Which of 13 crystals that contain bismuth has a mean nearest-neighbour distance of 2.885 Å, within a tolerance of 0.040 Å? To answer this, the mean nearest-neighbour distance is computed for each candidate in turn with PBEsol in VASP. Each candidate's mean atomic mass has been determined previously and is shown below.

| candidate | mean atomic mass (u) |
|---|---|
| CaZn2BiP (Pmmm) | 82 |
| NaYBi (I4/mmm) | 107 |
| Ga2Au4Sn4BiSb (P-42m) | 144 |
| Cs2AgBiCl6 (P4/mmm) | 80 |
| NaBi (NiAs type) | 116 |
| AgBiPI (R3m) | 119 |
| CrIrBi2O6 (P4mm) | 76 |
| Cs2HgBiCl6 (P4/mmm) | 89 |
| NiBiO3 (cubic perovskite) | 63 |
| Fe2BiPO6 (R3m) | 45 |
| BiCl3 (ReO3 type) | 79 |
| Fe2BiAsO6 (R3) | 49 |
| YBi2ClO4 (P4/mmm) | 76 |

Prior results for crystals that contain bismuth suggest that the mean nearest-neighbour distance is mostly larger where the mean atomic mass is higher, and the search makes use of this relation.

Starting with NaYBi, the calculated mean nearest-neighbour distance amounts to 3.205 Å.

Since the value exceeds the target, the search turns to a crystal with a lower mean atomic mass, namely Cs2HgBiCl6 (89 u). The result is 2.885 Å.

This crystal thus satisfies the condition of the search, which ends here.